Our goal: tune the biaxial strain in the (001) plane until the density of ZnCdSe2 (Cm) comes to 5.607 g/cm³, to within 0.008 g/cm³. Each run is a Stillinger-Weber calculation done in LAMMPS 22 Jul 2025. Keep in mind that runs are possible only at -2.4, -1.6, -0.8 and 0 %, and at no other setting.

A first run at 0 % gives 5.552 g/cm³. Here the physics tells us where to go: stretching a crystal usually lowers its density. Our value is too low, so we step to -0.8 % and get 5.605 g/cm³. That is within the tolerance of the target, so the search ends here.